Calculations with PBEsol in VASP 6.6.1 are used to find the biaxial strain in the (100) plane at which the minimum direct gap of ScAl2Ga2InN6 (Cm) comes to 2.093 eV, to within 0.005 eV. Calculations are available only at -0.5, 0, +0.5 and +1 %.

Initially, a run is made at 0 %. It returns 2.123 eV.

The value is too high, and one run alone does not indicate the direction of change. A second run at +1 % is therefore made, giving 2.024 eV.

A linear estimate from the last two runs places the target at about +0.30 %. The run is made at +0.5 %, the nearest available setting, and gives 2.091 eV.

This is within the tolerance of the target, and the search ends here.